We look for a volume per atom of 22.1 Å³, within 0.5 Å³, among 10 crystals that contain boron. One crystal is calculated at a time. The method is rev-vdW-DF2, and the program is Quantum ESPRESSO.

Each candidate has a known mean atomic mass. These values are listed here.

| candidate | structure | mean atomic mass (u) |
|---|---|---|
| Ga3B3Sb2N4 | P3m1 | 45 |
| InBN2 | Amm2 | 38 |
| BSbN2 | R3m | 40 |
| AlBAs2 | Amm2 | 47 |
| BN | WC type | 12 |
| AlBN2 | P-3m1 | 16 |
| AlB5P6 | Amm2 | 22 |
| ScB7N8 | Amm2 | 15 |
| AlB2Sb3 | Fmm2 | 69 |
| InB3As2N2 | Pmm2 | 41 |

The choice of candidate relies on earlier results for crystals that contain boron. In those results, the volume per atom is mostly larger where the mean atomic mass is higher.

The first crystal tried is AlB5P6, with a volume per atom of 17.2 Å³. The value is too low. The next crystal, InBN2, has a higher mean atomic mass of 38 u. The result is 11.7 Å³. InBN2 did not follow the tendency. Its result is further from the target. The mean atomic mass is not the whole story, and the search goes on. Since the result is below the target, I picked AlB2Sb3, whose mean atomic mass is higher, at 69 u. It came out at 25.4 Å³. This lies above the target. Next is Ga3B3Sb2N4, whose mean atomic mass is lower, at 45 u. Its result is 14.8 Å³. This is too low. So a crystal with a higher mean atomic mass is next: AlBAs2, with 47 u. It gives 22.0 Å³. This crystal reaches 22.1 Å³ within the tolerance. The search stops here.